At which biaxial strain in the (0001) plane does the minimum direct gap of AlGaO3 (R3c) come to 3.487 eV, give or take 0.030 eV? We answer this with PBE runs in CP2K. The available settings are limited to -1.6, -0.8, 0, +0.8 and +1.6 %, and the answer must be sought among these.

Run 1 at +0.8 % gives 3.560 eV. Above target. A second run at -0.8 % should show the direction. It gives 3.763 eV. Drawing a straight line through the last two points puts the target near +1.38 %. So next is +1.6 %: 3.404 eV. So the available settings skip over the target: +0.8 % and +1.6 % are adjacent, their results straddle 3.487 eV, and both are outside the tolerance. Closest is +0.8 % at 3.560 eV. Linear interpolation between them suggests about +1.17 %.